The biaxial strain in the (100) plane at which InCuBr4 (C2/m) has the wanted mean nearest-neighbour distance

Goal: find the biaxial strain in the (100) plane at which InCuBr4 (C2/m) has a mean nearest-neighbour distance of 2.6671 Å (±0.0020 Å). All runs used r2SCAN+D3(BJ) in GPAW 26.7.0. Runs are only available at -2.4, -1.2, 0, +1.2 and +2.4 %.

First run at +2.4 %, result 2.6778 Å. Since stretching a crystal usually moves its atoms apart and the value so far is too high, 0 % is the next setting to try. It gives 2.6566 Å. A straight line through the last two runs reaches the target at about +1.2 %. The nearest available setting is +1.2 %, which gives 2.6667 Å. That is close enough, so the search stops after three runs.